The task is to locate the pressure at which Cu2Ag3AuSn2 (Amm2) reaches a mean nearest-neighbour distance of 2.7564 Å, with a tolerance of 0.0040 Å. Calculations were done with MACE-MPA-0 in MACE 0.3.16. Runs are available only at 0, 5, 10, 15 and 20 GPa.

Starting at 0 GPa yields 2.7977 Å. Current result: too high. It is known that pressure usually brings the atoms closer together. That points to 10 GPa, which gives 2.7585 Å. This lies within tolerance of the target of 2.7564 Å, and the search ends after two runs.